**Which biaxial strain in its plane brings MoS2 (single layer) to the wanted electron affinity?**

Our target is an electron affinity of 3.811 eV for MoS2 (single layer), within 0.030 eV. We vary the biaxial strain in its plane and calculate each setting with HSE06 in Quantum ESPRESSO. These calculations start from structures that we relax beforehand with PBEsol. We restrict the search to -1.6, -0.8, 0, +0.8 and +1.6 %, since the setup allows runs at these settings only.

We begin with a run at 0 %, which gives 4.055 eV.

Too high so far. To learn which way to go, we add a run at +1.6 %, which gives 4.355 eV.

By a linear estimate, the target lies at about -1.30 %. The run at -1.6 %, the nearest available setting, gives 3.817 eV.

The value is close enough to 3.811 eV, so no further runs follow.

All runs so far appear in the following table in the order in which they were made.

```json
[
  {"strain (%)": 0, "electron affinity (eV)": 4.055},
  {"strain (%)": 1.6, "electron affinity (eV)": 4.355},
  {"strain (%)": -1.6, "electron affinity (eV)": 3.817}
]
```